Out of 14 crystals of three elements, which one has a mean nearest-neighbour distance of 2.1381 Å within 0.0300 Å? Candidates are calculated one at a time with PBEsol in VASP 6.6.1 to answer this. The mean atomic mass is already known for every candidate and is listed below.

| candidate | structure | mean atomic mass (u) |
|---|---|---|
| GaInO3 | I4/mcm | 46.51 |
| Fe6SiSn2 | P-62m | 66.73 |
| HfTiO4 | R-3m | 48.39 |
| Fe3Ni8Pt | C2/m | 69.35 |
| V2ZnO4 | I4_1/amd | 33.04 |
| MnCr3Ga2 | Amm2 | 58.40 |
| RbAu3Se2 | P-3m1 | 139.05 |
| TiNi2Pt | Heusler | 90.08 |
| Ti2SiO6 | C222 | 24.42 |
| Zr3Ti4N7 | C2/m | 40.23 |
| Ba3CdO4 | Pm-3m | 73.55 |
| TaNb5N6 | R3 | 60.79 |
| Al2Co3Cu3 | Amm2 | 52.68 |
| AlIn3N4 | C2/m | 53.43 |

Since earlier results for crystals of three elements show that a higher mean atomic mass mostly comes with a larger mean nearest-neighbour distance, that relation is used to decide which candidate to try.

Starting with Ti2SiO6, the calculation gives 1.7075 Å. As the result lies below the target, the search continues with Fe6SiSn2, where the mean atomic mass is higher at 66.73 u, and obtains 2.3887 Å. Following a linear estimate based on the last two results, a mean atomic mass near 51.16 u should hit the target. Among the candidates left, Al2Co3Cu3 (52.68 u) is nearest and gives 2.4894 Å. For Al2Co3Cu3 the value went the wrong way despite the rule of thumb, which shows that the mean atomic mass alone does not decide the outcome. Even so, the search goes on. As the result lies above the target, the search continues with V2ZnO4, where the mean atomic mass is lower at 33.04 u, and obtains 1.9527 Å. The last two results, joined by a straight line, suggest a mean atomic mass of about 39.82 u. That makes Zr3Ti4N7 the next choice, with 40.23 u, and it returns 2.1388 Å. This is the one we were after, which ends the search after five runs.